The question here is at which biaxial strain in the (110) plane the minimum optical phonon frequency of SiO2 (rutile) reaches 238.12 cm⁻¹, to within 1.00 cm⁻¹. We answer it with PBEsol calculations in Quantum ESPRESSO 7.5. Any answer must be taken from the settings that can actually be run, which are 0, +1.5, +3 and +4.5 %.

At +1.5 %, the first value obtained is 226.59 cm⁻¹.

This is below the target. With only one point, the direction is not yet clear, so we try 0 % next, which gives 217.09 cm⁻¹.

A linear estimate from the last two runs gives about +3.3 %. The nearest setting we can use is +3 %, and it yields 233.54 cm⁻¹.

From a straight line through the last two runs, the target should lie near +3.8 %. A run at +4.5 %, the nearest setting on offer, gives 238.39 cm⁻¹.

This meets the target of 238.12 cm⁻¹ within the tolerance, so no further runs are needed.